For ZrC (rock salt), the aim is to find the share of Zr replaced by Ti at which the Young's modulus comes to 417.54 GPa within 2.00 GPa. Calculations with PBEsol, carried out in VASP 6.6.1, settle the matter. Runs are possible at no settings other than 0, 25, 50, 75 and 100 %, so the question can be answered only to within the spacing of this set.

Starting at 100 %, one obtains 461.18 GPa. The search began at an end of the available settings, where the result proved too high. With every remaining option on the opposite side, the natural next step was 50 %, and it produced 423.40 GPa.

The direction was right but the step too small, so the next run is made further on, at 25 %, and gives 414.16 GPa. The search therefore stops here. The target value 417.54 GPa lies between the results for the adjacent settings 25 % and 50 %, but both miss it by more than the tolerance allows. The better of the two is 25 %, with 414.16 GPa, while a straight line through both results meets the target at approximately 34 %.